We want to find the biaxial strain in the (001) plane at which Cs2IBrO6 (Cm) has a volume per atom of 19.226 Å³, within 0.030 Å³. To find it, we use calculations with PBEsol, carried out in VASP 6.6.1. Calculations are available only at the following settings: -3, -2, -1 and 0 %.

The search begins at −1 %, where the result is 19.398 Å³.
The value so far is too high. Since stretching a crystal usually gives it more volume, the next setting should lie on the side this indicates, so we try −3 %. It gives 19.047 Å³.
If we draw a straight line through the last two results, it meets the target near −2.0 %. We run at −2 %, the closest setting available, and obtain 19.216 Å³.
This lies close enough to the target, and we stop here.

For reference, the runs described above are collected in the following table, in the order they were carried out.

| strain (%) | volume per atom (Å³) |
|---|---|
| −1 | 19.398 |
| −3 | 19.047 |
| −2 | 19.216 |